Which of 11 crystals of space group P4/mmm has a Debye temperature of 465 K, within 20 K? We calculate the Debye temperature with MACE-MPA-0 in MACE 0.3.16, one candidate at a time. The mean atomic mass is already known for every candidate. Here it is:

| candidate | mean atomic mass (u) |
|---|---|
| InAgO | 80 |
| SrCuO2 | 46 |
| TaAlW4Mo2 | 142 |
| TiSnPb2O6 | 68 |
| YGaN2 | 47 |
| LaNdS2 | 87 |
| NbCo2Ru | 78 |
| K6BiAs | 65 |
| ScPb2AsO6 | 63 |
| Mg3ZnO4 | 25 |
| Ba3HfNb2O9 | 61 |

We can lean on earlier results for crystals of space group P4/mmm. In those, crystals with a higher mean atomic mass mostly had a lower Debye temperature. The choice follows this trend.

Our first calculation is for TaAlW4Mo2. It gives 335 K. We are below the target. So we look for a lower mean atomic mass. LaNdS2, at 87 u, gives 296 K. The result for LaNdS2 moved away from the target. That goes against the rule of thumb. So the mean atomic mass is not all that counts. The search goes on. We are below the target. So we look for a lower mean atomic mass. ScPb2AsO6, at 63 u, gives 404 K. A linear estimate through the last two points gives a mean atomic mass of about 49 u. Among the remaining crystals, YGaN2 is nearest (47 u). We get 537 K. The linear estimate from the last two results is a mean atomic mass of about 56 u. Ba3HfNb2O9, at 61 u, is the nearest one left. Its result is 454 K. So the search ends here, after five runs. This is the crystal we wanted.